## Finding a match for a specified density of states near the Fermi level among crystals of space group P3m1

We searched among 17 crystals of space group P3m1 for one with a density of states near the Fermi level of 1.162 states/eV per atom, within 0.070 states/eV per atom, calculating the density of states near the Fermi level with PBEsol in VASP for one candidate at a time.

The candidates and their volume per atom, taken from earlier calculations, are summarised in the following table.

```
candidate    volume per atom (Å³)
MgNiCu                      13.08
CdCuS2                      20.48
In2AuP3                     23.61
AlIn2Sb2As                  30.60
Co3Ni4Cu                    10.51
GaIn2SbP2                   26.42
CoNi2Pt3Si3                 13.89
Si7C                        17.47
Fe2CoNi                      9.96
GeSn3C2                     19.53
NiPtRh2                     13.31
In2PN                       20.13
TaSi3SnC3                   13.72
Ga3SbAs4                    25.10
Cr3Al2WC2                   11.42
BaSiSb2                     33.99
ZrVSnC                      18.77
```

For crystals of space group P3m1, a larger volume per atom has mostly been found alongside a lower density of states near the Fermi level in earlier results, which informed the order in which candidates were examined. For the first candidate, AlIn2Sb2As, we obtain a density of states near the Fermi level of 0.045 states/eV per atom. The value falls short of the target, and we therefore selected Si7C, whose volume per atom of 17.47 Å³ is smaller. Its calculation gives 0.107 states/eV per atom. As the value lies below the target, the search continued with Fe2CoNi, which has a smaller volume per atom of 9.96 Å³ and gives 1.787 states/eV per atom. A straight line through the last two results puts the target at a volume per atom of about 12.75 Å³. Of the candidates left, MgNiCu comes nearest, with 13.08 Å³. It gives 0.619 states/eV per atom. A straight line through the last two results puts the target at a volume per atom of about 11.63 Å³. Of those left, Cr3Al2WC2 comes nearest (11.42 Å³), and it gives 0.780 states/eV per atom. This is below the target, so we turned to a crystal with a smaller volume per atom, namely Co3Ni4Cu (10.51 Å³), which gives 1.132 states/eV per atom. Its value matches the target of 1.162 states/eV per atom within the tolerance, so this is the crystal that was sought.